Searching crystals of space group C2/m for a given band gap

Among 8 crystals of space group C2/m, the search looks for one with a band gap of 8.6 eV (within 0.3 eV). Each candidate is calculated separately with HISS+SOC in the unnamed plane-wave code.

Earlier calculations give the volume per atom for every candidate, as shown in the following table.

| candidate | volume per atom (Å³) |
|---|---|
| MgP2O6 | 11.24 |
| MgSb2O6 | 12.07 |
| GeSn2Se4 | 25.60 |
| MgAs2O6 | 12.31 |
| MgBi2O6 | 13.22 |
| MgNb2O6 | 12.20 |
| GeSn2Te4 | 30.91 |
| GeSn2Te2Se2 | 27.79 |

Among crystals of space group C2/m, earlier results suggest that the band gap mostly falls as the volume per atom rises. The search uses this to choose the next candidate.

1. The search begins with GeSn2Se4, which gives 0.0 eV.
2. Too low, so the next choice is MgP2O6, whose volume per atom is smaller (11.24 Å³). The result is 8.6 eV.

This crystal meets the target of 8.6 eV, which ends the search.